This search looks for the share of Zn replaced by Cd that gives Zn5TeS4 (I-4m2) a formation energy of -0.7179 eV/atom ± 0.0060 eV/atom. The runs are made with PET-OMat-S in UPET. Results can be obtained at 0, 40, 60, 80 and 100 % only.

The search begins at 80 %, which gives -0.6050 eV/atom. The result lies above the target. The direction is not yet known from a single run. A second run at 100 % gives -0.5904 eV/atom. This moved the result away from the target. The next run goes the other way, to 60 %, and gives -0.6257 eV/atom. The value moved the right way but is still short of the target. Going on to 0 % gives -0.7144 eV/atom. The result is close enough to the target. No further runs are needed.